Exercise: at which biaxial strain in the (0001) plane does the volume per atom of NaBiS2 (R-3m) reach 24.71 Å³, within 0.04 Å³? We answer this with calculations using MACE-MPA-0 in MACE. Only the following settings can be computed: 0, +0.75, +1.5 and +2.25 %.

First, a run at 0 %. This gives 24.49 Å³. The value so far is too low. We know that stretching a crystal usually gives it more volume. So the next setting is +0.75 %, on the side this points to. It gives 24.73 Å³.

The result lies within the tolerance. We are done after two runs. The exact target of 24.71 Å³ would lie at about +0.688 %, by interpolation between the runs.